For WS2 (P6_3/mmc), the biaxial strain in the (0001) plane is sought at which the minimum direct gap amounts to 2.10 eV, with a tolerance of 0.01 eV. Calculations with LDA in SIESTA serve to find it. The settings open to calculation are restricted to -2.4, -1.2, 0, +1.2 and +2.4 %.

A first calculation is made at 0 %, giving 1.91 eV.

The value obtained is too low. To establish which way to go, a further run is carried out at -1.2 %, which yields 2.10 eV.

Since this falls within the tolerance, the search is complete, two runs having been made.